This search concerns Ni3Ge (Cu3Au type): which share of Ge replaced by Ga brings its density to 9.290 g/cm³, within 0.007 g/cm³? Each run is a calculation with PBEsol in the unnamed code. Calculations are possible at 0, 33.3, 66.7 and 100 % and at no other settings.

Starting at 0 %, the result is 9.430 g/cm³.

Since the first run was made at an extreme setting and returned a value that was too high, the search can continue in one direction only. The next run used 33.3 % and gave 9.386 g/cm³.

The last step went the right way but not far enough, so the next run is at 66.7 %. It gives 9.334 g/cm³.

Drawing a straight line through the last two results places the target at about 95 %. The run is made at 100 %, the nearest setting, and gives 9.285 g/cm³.

This value meets the tolerance, and no further runs are needed.

The table below records each run in the order performed.

```
share replaced (%),density (g/cm³)
0,9.430
33.3,9.386
66.7,9.334
100,9.285
```